Question: at which share of Ga replaced by Al does the formation energy of Ga2O3 (R-3c) reach −2.079 eV/atom, within 0.060 eV/atom? Answered by calculations with MACE-MPA-0+D3(BJ) in MACE 0.3.16. Settings that can be run are limited to 0, 25, 50, 75 and 100 %.

Run 1, at 50 %, gives −2.668 eV/atom.
Below target. To find the direction, a second run at 25 %: −2.373 eV/atom.
From a linear estimate through the last two points, the target lies at about 0 %. The nearest setting available is 0 %, which gives −2.081 eV/atom.
That meets the target −2.079 eV/atom within tolerance. Search stopped after three runs.